Among 11 crystals that contain phosphorus, I looked for an effective electron mass of 0.448 mₑ to within 0.020 mₑ, calculating one candidate at a time with PBEsol in VASP.

For each candidate, the band gap is known from earlier calculations. Here are the values.

| candidate | structure | band gap (eV) |
|---|---|---|
| Zn6As2PBr3 | P1 | 0.347 |
| Al4SbAsP2 | P-42m | 0.455 |
| InPOF5 | C2/m | 2.793 |
| Ga5InAs5P | P1 | 0.325 |
| Ga2In3P5 | Imm2 | 0.855 |
| Al7InSb4As2P2 | Cm | 0.646 |
| AgHgPS3 | Cc | 1.109 |
| LaIn2PO6 | P-3m1 | 0.836 |
| ScGaAsP | R3m | 0.693 |
| InBSbP | R3m | 0.387 |
| AlIn3AsP3 | P3m1 | 0.573 |

To pick the next candidate, I leaned on a pattern seen in earlier results for crystals that contain phosphorus: where the band gap is larger, the effective electron mass is mostly larger as well.

The first candidate is AlIn3AsP3, and its effective electron mass comes out as 0.067 mₑ. Since the value is too low, I chose AgHgPS3, with a band gap of 1.109 eV, which is larger. The result is 0.461 mₑ. That value is what I was looking for, so the search ends with this crystal.